The question for this part of the work was at what pressure the mean nearest-neighbour distance of BAs (zinc blende) comes to 2.0367 Å, within 0.0020 Å. We answered it with PBE calculations in ABINIT. The set of settings we were able to run comprises 0, 2.5, 5, 7.5 and 10 GPa and nothing else.

We began at 0 GPa and obtained 2.0832 Å. The value obtained so far was too high, and since pressure usually brings the atoms closer together, the search moved to 2.5 GPa, which gave 2.0705 Å. A straight line through the last two runs reaches the target at about 9.2 GPa. The nearest available setting is 10 GPa, and the run there gave 2.0373 Å. This lies within the tolerance, so the search ended here after three runs.